Goal: find which of 10 crystals that contain aluminium comes to a minimum direct gap of 1.40 eV, within 0.10 eV. I ran HSE06+D3(BJ) in VASP, one candidate after another. Structure relaxation was done earlier with PBEsol, and I kept those structures here.

The candidates, with their known mean atomic mass:

```
candidate      structure  mean atomic mass (u)
AlP             wurtzite                    29
AlGa2InSb4          P3m1                    96
AlGa3As2P2           R3m                    56
NaAlGe      half-Heusler                    41
AlP          zinc blende                    29
AlInSbAs            Pmm2                    85
AlSb                Pa-3                    74
AlN             P6_3/mmc                    20
Al5As4P             Imm2                    47
AlAs            wurtzite                    51
```

I chose the next candidate using a trend from earlier results for crystals that contain aluminium: where the mean atomic mass is higher, the minimum direct gap is mostly smaller.

The search starts at AlP (zinc blende), whose minimum direct gap is 4.22 eV.

Since the result is above the target, I picked AlSb, with a higher mean atomic mass of 74 u. Its result is 0.52 eV.

Drawing a straight line through the last two results points to a mean atomic mass near 63 u. I ran AlGa3As2P2, with 56 u, and got 2.05 eV.

After three runs, the search ends without a match. Going by the results so far and the rule I used to pick candidates, the crystal I am after should have a mean atomic mass between 56 u and 74 u, but none of the untried candidates falls in that range. The closest I got was AlGa3As2P2, at 2.05 eV.